### Which share of In replaced by Al gives GaInSb2 (P3m1) the Poisson's ratio we want

Here's the question. At what share of In replaced by Al does the Poisson's ratio of GaInSb2 (P3m1) reach 0.2849, within 0.0009? We answer it with PET-OMAD-S calculations in UPET 0.3.1. Runs are possible at 0, 33.3, 66.7 and 100 %. That's the full list.

First run: 100 %. Result: 0.2707. Too low at the extreme setting. So we can drop that end and look only the other way. 66.7 % is next. The result is 0.2827.

The value moved toward the target but stopped short. So we try 0 %, further along. It gives 0.2900. The straight line through the last two results reaches the target near 47 %. So next is 33.3 %, the closest we have. That gives 0.2850. That is inside the tolerance. We end the search after four runs.